We search for the biaxial strain in the (001) plane that brings the band gap of ScPO4 (I-4) to 4.911 eV ± 0.008 eV, using PBE in CP2K. Runs are restricted to 0, +0.8, +1.6 and +2.4 %, with no intermediate settings possible.

At 0 %, the first calculation yields 5.015 eV. Since the first run, at the extreme setting, came out too high, the search can only move in one direction. +0.8 % comes next and gives 4.966 eV. A linear estimate from the last two points gives about +1.70 %. The closest setting available, +1.6 %, gives 4.915 eV. That matches the target of 4.911 eV within the tolerance, and the search stops here.

Below is a list of all runs, from first to last.

| strain (%) | band gap (eV) |
|---|---|
| 0 | 5.015 |
| 0.8 | 4.966 |
| 1.6 | 4.915 |